To identify a crystal with a longitudinal speed of sound of 6.04 km/s (tolerance 0.08 km/s) among 16 crystals of space group I4/mmm, candidates were calculated sequentially with MACE-MPA-0 in MACE.

Values of mean nearest-neighbour distance for each candidate, from earlier calculations, are listed below.

\begin{tabular}{lr}
\hline
candidate & mean nearest-neighbour distance (Å) \\
\hline
Fe2Pd3Pt2 & 2.67 \\
HfZn3 & 2.78 \\
La2P & 3.05 \\
Ba3Ru2O7 & 2.23 \\
FeNi2Pd & 2.60 \\
Ni2CuIr & 2.56 \\
Fe2NiPt & 2.63 \\
ZrPt8 & 2.82 \\
Ni2PdSi6 & 2.38 \\
MnCo5Ni2 & 2.50 \\
Ni3Cu4 & 2.51 \\
Ba3Sn2O7 & 2.27 \\
Nb2S5 & 2.35 \\
Co4Rh & 2.49 \\
NbSi2 & 2.69 \\
Zn2Ni5Cu & 2.53 \\
\hline
\end{tabular}

Earlier results show that longitudinal speeds of sound of crystals of space group I4/mmm mostly fall as their mean nearest-neighbour distances rise. The choice of candidates follows this. The search starts with ZrPt8, which gives 4.23 km/s. Too low. Moving to a smaller mean nearest-neighbour distance, the next run is Ni2PdSi6 (mean nearest-neighbour distance 2.38 Å), with a result of 6.13 km/s. Too high. Moving to a larger mean nearest-neighbour distance, the next run is Co4Rh (mean nearest-neighbour distance 2.49 Å), with a result of 6.03 km/s. This crystal is the one sought, and the search ends.